For GeS (Pnma), the question was at which number of layers its band gap would equal 2.30 eV, within 0.02 eV. It was answered with HSE06@PBE calculations run in GPAW 26.7.0. The structures used here had first been relaxed with rev-vdW-DF2. The settings open to the runs were limited to 1, 2, 3 and 4 layers.

The starting point was 4 layers, where the value came out as 1.88 eV. The value from the first run, made at the edge of the available settings, was too low. This left settings on one side only. 3 layers came next and gave 1.94 eV. Still short of the target, the search went further in the same direction, to 1 layer. The value there was 2.29 eV. That value was close enough to 2.30 eV, and the search stopped there, having taken three runs.

All runs described above are listed below in the order in which they were carried out.

```
layers,band gap (eV)
4,1.88
3,1.94
1,2.29
```